**Matching a set transverse speed of sound among crystals of three elements**

Target: a transverse speed of sound of 4.10 km/s, within 0.09 km/s, among 10 crystals of three elements. Calculations run one candidate at a time, with MACE-MPA-0+D3(BJ) in MACE. Candidates with their known mean atomic mass:

| candidate | mean atomic mass (u) |
|---|---|
| SrCaO2 (R-3m) | 39.92 |
| TiNiSi (half-Heusler) | 44.88 |
| LuScO3 (C2/m) | 53.58 |
| MgHgS2 (P3m1) | 72.25 |
| SiGeO4 (I-4) | 27.45 |
| La5YO9 (P3m1) | 61.83 |
| Ti3VO8 (Cm) | 26.88 |
| NaPO3 (R-3c) | 20.39 |
| RbKS3 (Cmc2_1) | 44.15 |
| In4SbP3 (P-43m) | 84.25 |

For crystals of three elements, earlier calculations found a lower transverse speed of sound mostly where the mean atomic mass is higher. The next candidate is picked on that basis.

SiGeO4 is calculated first and gives 2.80 km/s.

That is below the target, so the next candidate should have a lower mean atomic mass: NaPO3, whose mean atomic mass is 20.39 u. It gives 5.13 km/s.

A linear estimate from the last two results points to a mean atomic mass near 23.51 u. The closest remaining candidate is Ti3VO8, at 26.88 u, which gives 3.83 km/s.

Ending the search here. From the results so far and the guiding rule, the wanted crystal should have its mean atomic mass between 20.39 u and 26.88 u. No candidate left untried falls between these values. Closest so far: Ti3VO8 at 3.83 km/s.